The question here is at which strain along [110] under uniaxial stress the volume per atom of BN (zinc blende) reaches 5.733 Å³, within 0.007 Å³. Calculations with PBEsol in VASP 6.6.1 are used to answer it. Calculations are available only at the following settings: -3, -2, -1 and 0 %.

The search opens with a run at −1 %, which gives 5.824 Å³.

The value so far is too high. Since stretching a crystal usually gives it more volume, the next setting to try is −2 %, which gives 5.778 Å³.

Drawing a straight line through the two most recent results, the target lies at roughly −3.0 %. At the nearest setting, −3 %, the result is 5.731 Å³.

The result lies within the tolerance of the target value, so no further runs are needed.